**Strain along [111] under uniaxial stress required for a target mean nearest-neighbour distance in Ba2YNbO6 (Fm-3m)**

For Ba2YNbO6 (Fm-3m), runs with MACE-MPA-0 in MACE were used to locate the strain along [111] under uniaxial stress that gives a mean nearest-neighbour distance of 2.228 Å ± 0.002 Å. Calculations are available only at the following settings: -4.5, -3, -1.5 and 0 %.

The run at 0 %, the first of the series, gives 2.249 Å. As stretching a crystal usually moves its atoms apart, and the value obtained so far was too high, the search continued with -1.5 %. The result was 2.238 Å. A linear estimate from the last two results places the target near -2.9 %. The closest setting, -3 %, gives 2.227 Å. With this result the target of 2.228 Å is met within the tolerance, and the search ends.